### A target elastic constant C33 among crystals of space group R3m that contain sulfur

The target is an elastic constant C33 of 71.40 GPa, with a tolerance of 2.00 GPa, and the candidates are 8 crystals of space group R3m that contain sulfur. Their elastic constant C33 is calculated one by one with r2SCAN in VASP 6.6.1. The formation energy of each candidate, known from earlier calculations, is listed in the table below.

```
candidate   formation energy (eV/atom)
AlCdPS                         -0.7807
GaHgSbS                        -0.2862
KNbS3                          -1.1818
AgSbS2                         -0.1452
MgHg3Se2S2                     -0.5436
MgCd3Se2S2                     -0.9617
InCdPS                         -0.5738
ScCdPS                         -1.0264
```

The choice was guided by a trend seen in earlier results for crystals of space group R3m that contain sulfur, namely that a higher formation energy mostly comes with a higher elastic constant C33.

As a starting point, ScCdPS is calculated, giving an elastic constant C33 of 99.70 GPa. As this is above the target, the next candidate is KNbS3, whose formation energy of -1.1818 eV/atom is lower. Its calculation yields 71.56 GPa. This crystal is therefore the one that was sought, found after two runs.